This section determines which pressure brings the change in volume per atom of Ge2BiSb3Te8 (Cm) to -5.20 % within 0.30 %, using r2SCAN in VASP. Calculations are available only at 1, 2, 3 and 4 GPa.

The initial run is made at 4 GPa and gives -8.78 %. A value that is too low at the extreme setting of the range leaves only one direction open. The search continued with 2 GPa and obtained -5.20 %. This lies within the tolerance, and the search ends after two runs.